An effective electron mass of 0.933 mₑ, to within 0.040 mₑ, is sought among 10 crystals of three elements. One candidate at a time is calculated with LAK in VASP. All crystal structures had first been relaxed with HSE06 before the values were calculated.

For each candidate, the band gap from earlier calculations is given in the table below.

```
candidate,structure,band gap (eV)
Hf2CN4,P-3m1,3.051
MgZn2P2,P-3m1,1.156
Mg3Hg2Se5,I-4m2,1.184
ZnGeSb2,I-42d,0.341
TiSiO4,P6_3mc,4.838
Si2N2O,Cmc2_1,5.591
MgSiP2,I-42d,1.996
Si5SnN8,Pm,3.989
SrAg2S2,I4_1/amd,2.733
LiTaO3,R3c,4.540
```

Earlier results for crystals of three elements show that a larger band gap mostly goes with a larger effective electron mass. This is used to guide the choice of candidates.

Starting with MgSiP2, the result is 0.367 mₑ.

The value falls short of the target. Next, Hf2CN4 is chosen for its larger band gap (3.051 eV), and 0.910 mₑ is obtained.

This crystal is accordingly taken as the one that was looked for, and no further crystals are examined.